My goal was a density of 5.307 g/cm³ for InAs (wurtzite), within 0.005 g/cm³, by adjusting the strain along [0001] under uniaxial stress. I did the calculations in VASP at the optB88-vdW level. Of all the settings, only 0, +1, +2 and +3 % are open to me for runs.

I began with 0 %, which gave 5.339 g/cm³. The value so far was too high. Since stretching a crystal usually lowers its density, I knew which side to go to, and the next run at +1 % gave 5.308 g/cm³. This meets the target of 5.307 g/cm³ within the tolerance, and I ended the search after two runs.